This page records a search among 11 crystals of the WC type for a density of states near the Fermi level of 0.852 states/eV per atom (tolerance 0.030 states/eV per atom). Calculations were done one by one with PW91 in SIESTA. The crystal structures were relaxed with PBEsol before these calculations. Known mean atomic mass of the candidates:

\begin{tabular}{lr}
\hline
candidate & mean atomic mass (u) \\
\hline
IrRu & 146.6 \\
ZnPt & 130.2 \\
HfCr & 115.2 \\
NbN & 53.5 \\
IrMo & 144.1 \\
SiC & 20.0 \\
HfV & 114.7 \\
ZrHf & 134.9 \\
HfMo & 137.2 \\
WN & 98.9 \\
TaN & 97.5 \\
\hline
\end{tabular}

I chose the next candidate using a trend from earlier results for crystals of the WC type: where the mean atomic mass is higher, the density of states near the Fermi level is mostly higher as well. I started with ZnPt, which gives 0.475 states/eV per atom. Too low. I moved to IrRu, whose mean atomic mass is higher at 146.6 u, and got 0.871 states/eV per atom. That is close enough to 0.852 states/eV per atom, so the search ends with this crystal.